### Finding the biaxial strain in the (100) plane that gives SiGe (Imm2) a set volume per atom

UPET calculations with PET-OMAD-S guide the search. The target is a volume per atom of 20.58 Å³ for SiGe (Imm2), within 0.03 Å³. We vary the biaxial strain in the (100) plane. The runs exist for -2.25, -1.5, -0.75 and 0 %, and for no other settings.

Run one uses 0 % and yields 21.23 Å³. Here stretching a crystal usually gives it more volume. Our result is too high, so −1.5 % is the sensible next step. It yields 20.79 Å³.

A straight line through the last two runs reaches the target at about −2.22 %. The nearest available setting is −2.25 %. It gives 20.60 Å³. This is close enough. We end the search here.